Which biaxial strain in the (0001) plane brings the minimum direct gap of CsMgCl3 (P6_3/mmc) to 5.19 eV within 0.01 eV? PBE runs in VASP 6.6.1 decide it. Choice of setting is restricted to -4.5, -3, -1.5 and 0 %.

First run at 0 %: 5.11 eV. Since the first run already sat at an end of the range and came out too low, the search can only move the other way. −3 % gives 5.26 eV. A straight line through the last two runs reaches the target near −1.6 %. The nearest available setting is −1.5 %, which gives 5.19 eV. That meets the target of 5.19 eV within tolerance after three runs. Search complete.